This entry determines the strain along a shortest lattice vector under uniaxial stress at which the density of states near the Fermi level of ReWSeS3 (single layer) reaches 0.463 states/eV per atom, within 0.005 states/eV per atom, using LDA calculations in PySCF 2.15.1. Relaxed structures served as input, obtained beforehand with r2SCAN. Runs exist for -2, -1, 0, +1 and +2 % only.

Starting at 0 % yields 0.485 states/eV per atom. This is too high. A single run does not show which way to go, so a second run is made at -2 %. It gives 0.440 states/eV per atom. On a straight line through the previous two results the target falls at about -1.0 %. Running at -1 %, the nearest setting, gives 0.461 states/eV per atom. The search is complete after three runs, since the result lies within the tolerance.